Finding the pressure that gives NbSiAs (P4/nmm) a chosen product of resistivity and mean free path

For NbSiAs (P4/nmm), the question is which pressure gives a product of resistivity and mean free path of 42.2 ×10⁻¹⁶ Ω m² within 0.3 ×10⁻¹⁶ Ω m². It is answered with PBEsol calculations, run in VASP. The choice is limited to 0, 2, 4 and 6 GPa, since these are the only settings at which runs can be made.

A first run is made at 0 GPa. It gives 47.6 ×10⁻¹⁶ Ω m². The first run used a setting at one end of the available range, and its result was too high. Only settings on one side of it remain, so the next run uses 2 GPa, which gives 44.7 ×10⁻¹⁶ Ω m². Following a straight line through the last two runs, the target lies near 3.7 GPa. The next run uses 4 GPa, the nearest setting, and gives 43.7 ×10⁻¹⁶ Ω m². A linear estimate from the last two results places the target near 7.0 GPa, so the next run is at 6 GPa, the closest setting. It gives 42.2 ×10⁻¹⁶ Ω m². This meets the target: at 6 GPa, the result is 42.2 ×10⁻¹⁶ Ω m², after four runs in total.